Calculations with r2SCAN, run in VASP 6.6.1, can tell us at which biaxial strain in the (001) plane the mean nearest-neighbour distance of MgZn3Te4 (Amm2) comes to 2.6712 Å, within a tolerance of 0.0008 Å. The calculations can only be carried out at a fixed set of settings, namely -0.75, 0, +0.75 and +1.5 %.

Starting at 0 %, the calculation returns 2.6659 Å. The value so far is too low. Since stretching a crystal usually moves its atoms apart, the next setting to try is +0.75 %, on the side this points to. It gives 2.6712 Å. The value now falls within the accepted range around the target, so the search is complete after two runs.